Which of 14 films that contain oxygen has an ionisation energy of 4.4 eV, within 0.2 eV? Calculations with AM05 in SIESTA, one candidate at a time, can find out.

The table below lists the mean nearest-neighbour distance of each candidate, taken from earlier calculations.

<table>
<tr><th>candidate</th><th>crystal structure</th><th>film</th><th>mean nearest-neighbour distance (Å)</th></tr>
<tr><td>RbLaO2(11-20)</td><td>R-3m</td><td>3.8 Å</td><td>2.3153</td></tr>
<tr><td>HfO2(110)</td><td>I4_1/amd</td><td>7.1 Å</td><td>1.9802</td></tr>
<tr><td>Ta2ZnO6(001)</td><td>P4_2/mnm</td><td>13.7 Å</td><td>1.9157</td></tr>
<tr><td>CsClO3(11-20)</td><td>R3m</td><td>12.7 Å</td><td>1.8599</td></tr>
<tr><td>LaLuO3(11-20)</td><td>P3m1</td><td>3.7 Å</td><td>2.1411</td></tr>
<tr><td>Ta2O5(010)</td><td>Cmmm</td><td>13.1 Å</td><td>1.9268</td></tr>
<tr><td>LiTaO3(11-20)</td><td>R-3</td><td>7.9 Å</td><td>1.9086</td></tr>
<tr><td>BaO(110)</td><td>rock salt</td><td>7.8 Å</td><td>2.4746</td></tr>
<tr><td>In2O3(0001)</td><td>P3_121</td><td>9.8 Å</td><td>2.1176</td></tr>
<tr><td>AlGa3O6(100)</td><td>–</td><td>12 Å, Al at the surface</td><td>1.8691</td></tr>
<tr><td>Ga3InO6(100)</td><td>–</td><td>12 Å, In at the surface</td><td>1.8985</td></tr>
<tr><td>TiSnO4(100)</td><td>I-4m2</td><td>3.9 Å</td><td>1.9135</td></tr>
<tr><td>ZrHfO4(001)</td><td>P2_1</td><td>10.5 Å</td><td>2.0205</td></tr>
<tr><td>MgZn3O4(010)</td><td>Amm2</td><td>11.7 Å</td><td>1.9181</td></tr>
</table>

Among films that contain oxygen, a larger mean nearest-neighbour distance has mostly gone together with a lower ionisation energy in earlier results, and that pattern guides the search.

1. First up is HfO2(110), with a result of 5.8 eV.
2. Above the target, then. Next in line is LaLuO3(11-20), chosen for its larger mean nearest-neighbour distance of 2.1411 Å, and it gives 4.3 eV.

That matches the target of 4.4 eV, so this crystal is the one sought.